**Share of Zn replaced by Mg needed for a chosen formation energy in Zn5Cd3Se3S5 (Cm)**

The formation energy of Zn5Cd3Se3S5 (Cm) should come to -0.960 eV/atom, give or take 0.020 eV/atom. We vary the share of Zn replaced by Mg and compute the formation energy with PET-MAD-S 1.6 in UPET. The search is limited to 0, 20, 60, 80 and 100 %. Runs at other settings are not possible.

A first calculation at 60 % returns -1.125 eV/atom.

The result is below the target. A single run cannot tell the direction, so the next one is at 80 %. It gives -1.217 eV/atom.

A straight line through the last two runs reaches the target near 24 %. The closest available setting is 20 %, which gives -0.957 eV/atom.

This is within the tolerance, so the search ends.

The runs appear below in the order in which they were done.

| share replaced (%) | formation energy (eV/atom) |
|---|---|
| 60 | -1.125 |
| 80 | -1.217 |
| 20 | -0.957 |